The question here is at which strain along [1-100] under uniaxial stress the density of HfTaC2 (R-3m) reaches 13.358 g/cm³, within 0.009 g/cm³. I answered it with PBE calculations in VASP. Keep in mind that we can run it at 0, +0.8, +1.6 and +2.4 %, and at no other setting.

The first run was at +2.4 %, with a result of 13.293 g/cm³.

Up to now the value is too low. It is known that stretching a crystal usually lowers its density. Following that, the search moves on to +1.6 %, where the result is 13.355 g/cm³.

That meets the target within the tolerance, so there was no need to go further. In all, the search used two runs.